Which of 11 sheets that contain arsenic has an ionisation energy of 6.240 eV, within 0.050 eV? To answer this, the ionisation energy was calculated one candidate at a time using HSE06 in VASP. The crystal structures used here had already been relaxed with PBEsol before these calculations were carried out. Earlier calculations provide the band gap of all the candidates, and these values are collected in the following table.

| candidate | band gap (eV) |
|---|---|
| SiAs | 2.27 |
| BAs | 1.18 |
| As2Te2Se | 1.38 |
| As2S3 | 2.85 |
| AsCl3 | 3.89 |
| Sb2As2Te5S | 0.75 |
| BiAsTe2Se | 0.92 |
| SbAsI6 | 2.69 |
| CdSnAs2S6 | 1.97 |
| AlBAs2 | 2.20 |
| Si3As2P | 2.20 |

For sheets that contain arsenic, earlier results indicate that a larger band gap usually goes together with a higher ionisation energy. This helped in deciding which candidate to try.

I started with SiAs, and its ionisation energy comes out as 5.714 eV.

As this is too low, a crystal with a larger band gap was needed, so As2S3 (band gap of 2.85 eV) came next and gave 6.264 eV.

This value is sufficiently close to the target, so this crystal is the one the search was aiming for.